# Searching crystals that contain tantalum for a given density of states near the Fermi level

Which of 13 crystals that contain tantalum has a density of states near the Fermi level of 0.18 states/eV per atom, to within 0.04 states/eV per atom? We calculate the density of states near the Fermi level for one candidate at a time, using r2SCAN in VASP 6.6.1. The table below lists, for each candidate, the mean nearest-neighbour distance obtained in earlier calculations.

```
candidate   structure  mean nearest-neighbour distance (Å)
Ta3Nb3Al4        Amm2                                 2.59
Zr2TaC2N       I4/mmm                                 2.24
Ta6InSn          Pm-3                                 2.73
TaVSiC            R3m                                 2.22
TaNb4P5          Amm2                                 2.54
Sc2TaNbAg4       Pmm2                                 2.90
TiTaSi         P3_212                                 2.71
TaWMo            Fmm2                                 2.73
Ta3NbN5            Cm                                 2.11
TaRu             R-3m                                 2.71
ScTaZnPt         P4mm                                 2.79
TaNb4C5          C2/m                                 2.22
Ta2AsP           Imm2                                 2.55
```

To guide the choice, we use what earlier results for crystals that contain tantalum show, namely that a larger mean nearest-neighbour distance usually comes with a higher density of states near the Fermi level.

The first candidate is TaRu, and its density of states near the Fermi level comes out as 0.98 states/eV per atom. Since the result is too high, we choose TaVSiC, whose mean nearest-neighbour distance of 2.22 Å is smaller. The calculation gives 0.88 states/eV per atom. This is too high, so we turn to a crystal with a smaller mean nearest-neighbour distance: Ta3NbN5, whose mean nearest-neighbour distance is 2.11 Å. It gives 0.17 states/eV per atom. The result meets the condition, so this is the crystal sought, found after three runs.